Question: which biaxial strain in the (001) plane gives Cs4SnS4 (P-43m) a band gap of 3.385 eV, within 0.007 eV? It is answered by runs with HSE06@PBE in GPAW 26.7.0. All structures come from an earlier relaxation with PBEsol, a different method. Only the following settings are available: 0, +1.2, +2.4 and +3.6 %.

Run one is made at 0 % and gives 3.481 eV.

At the outermost setting the value was already too high. The remaining settings therefore all lie on one side, and +1.2 % comes next, giving 3.430 eV.

By a linear estimate from the last two runs, the target lies near +2.3 %. The closest setting available, +2.4 %, gives 3.381 eV.

Here the result meets the target of 3.385 eV within the tolerance, and the search is finished.